Which strain along [111] under uniaxial stress brings the volume per atom of Rb2AgBiBr6 (Fm-3m) to a set value?

For Rb2AgBiBr6 (Fm-3m), find the strain along [111] under uniaxial stress that gives a volume per atom of 37.07 Å³, to within 0.02 Å³. You compute each setting with PET-OMat-S in UPET 0.3.1. For this task, you pick your runs from -2, -1, 0, +1 and +2 % and from nothing else.

You start at 0 % and obtain 37.15 Å³. The current value is too high. From physics we know that stretching a crystal usually gives it more volume, so -1 % is the sensible next choice. It yields 37.07 Å³. The value is within the tolerance, and the search ends after two runs.